This exercise finds the share of Ag replaced by Cu giving AgBr (zinc blende) a Debye temperature of 118.0 K, within 3.0 K. All runs are PBEsol calculations in VASP 6.6.1. The calculations can be set up for the following settings and no others: 0, 25, 50 and 100 %.

The search begins at 50 %, with a result of 128.1 K. This is too high, and one run does not show which way to go. A second run at 0 % gives 95.4 K. The last two runs define a line that meets the target near 35 %. Running at 25 %, the nearest setting, gives 112.5 K. Between the neighbouring settings 25 % and 50 % the result passes the target of 118.0 K, yet neither falls within the tolerance. The closer one is 25 %, at 112.5 K. By linear interpolation the target would be reached at about 34 %.